Here we search 13 carbon-doped crystals for a substitution energy of 1.5 eV, to within 0.1 eV. Each candidate is calculated in turn with r2SCAN, using VASP 6.6.1. The table below shows each candidate's change in volume per atom, as found in earlier calculations.

| candidate | crystal structure | defect | change in volume (%) |
|---|---|---|---|
| ReB2 | P6_3/mmc | C-doped, cell of 24 atoms | -0.58 |
| Zr3N2 | R-3c | C-doped, cell of 30 atoms | 0.55 |
| WB2 | P6_3/mmc | C-doped, cell of 48 atoms | -0.25 |
| Ga5BP6 | P3m1 | C-doped, cell of 36 atoms | -2.96 |
| TaWN2 | P-6m2 | C-doped, cell of 36 atoms | 0.16 |
| YSc2AlN4 | Cm | C-doped, cell of 32 atoms | 0.76 |
| YSc5N6 | P2/m | C-doped, cell of 24 atoms | 1.00 |
| In3As2N | P3m1 | C-doped, cell of 24 atoms | -0.23 |
| GaAlN2 | Cm | C-doped, cell of 24 atoms | 1.46 |
| InB2As2P | P3m1 | C-doped, cell of 24 atoms | -0.09 |
| YSc3AlN5 | Cm | C-doped, cell of 30 atoms | 0.80 |
| PbO2 | P4_2/mnm | C-doped, cell of 24 atoms | 2.35 |
| Sc3InN4 | P4/mmm | C-doped, cell of 32 atoms | 0.70 |

Previous results for carbon-doped crystals point to a simple pattern. Where the change in volume per atom is larger, the substitution energy is mostly higher as well, and the search follows that.

1. For the first candidate, C-doped YSc2AlN4, the calculated substitution energy is 4.3 eV.
2. Too high, so the next pick has a smaller change in volume per atom. That is C-doped ReB2, at -0.58 %, and it comes out at 1.5 eV.

That is a match, which ends the search after two runs.